One candidate at a time, PET-OMAD-S+D3(BJ) calculations in UPET give the formation energy of 11 crystals that contain aluminium, with the aim of reaching -0.289 eV/atom within 0.030 eV/atom. The following table lists the mean nearest-neighbour distance of each candidate, taken from earlier calculations.

| candidate | mean nearest-neighbour distance (Å) |
|---|---|
| Al3GaP4 (P-43m) | 2.34 |
| Al4Sb3As (P-43m) | 2.53 |
| AlInSbP (Pm) | 2.49 |
| Al5As2P3 (Imm2) | 2.36 |
| YAl2In2N5 (Cm) | 1.97 |
| Y2Al2Ga3N7 (R3m) | 2.14 |
| Al3GaIn2As3P3 (Cm) | 2.39 |
| Al2B2AsP3 (Amm2) | 2.10 |
| Al4SbAs2P (P-42m) | 2.43 |
| Sc2AlB3N6 (P-6) | 1.58 |
| AlGaInP3 (P1) | 2.36 |

The search is guided by earlier results for crystals that contain aluminium, in which those with a larger mean nearest-neighbour distance mostly also have a higher formation energy.

The first result is that of Sc2AlB3N6: -0.949 eV/atom. This is too low, so a crystal with a larger mean nearest-neighbour distance is next: Y2Al2Ga3N7, whose mean nearest-neighbour distance is 2.14 Å. It gives -0.971 eV/atom. Against the rule of thumb, Y2Al2Ga3N7 took the result further from the target. The mean nearest-neighbour distance is therefore not all that matters, and the search proceeds. With the value too low, a candidate with a larger mean nearest-neighbour distance follows. Al4Sb3As, whose mean nearest-neighbour distance is 2.53 Å, gives -0.095 eV/atom. The last two results, joined by a straight line, point to a mean nearest-neighbour distance of about 2.44 Å. Running Al4SbAs2P (2.43 Å), the nearest remaining, gives -0.283 eV/atom. This crystal is the one that was looked for, and the search ends after four runs.